For AlGaPt10P2 (Pmmm), the aim is to find the strain along [100] under uniaxial stress at which the volume per atom becomes 14.78 Å³, within 0.01 Å³. This was done with PBEsol, using VASP 6.6.1. I should say that runs are possible at -1.5, 0, +1.5 and +3 % and at nothing in between.

The first run, at 0 %, gave 14.82 Å³. The value so far is too high. Since stretching a crystal usually gives it more volume, the next setting belongs on the side that corrects this, so I tried -1.5 %, which gives 14.78 Å³. That meets the target within the tolerance, so there was no need to go further. In all, the search used two runs.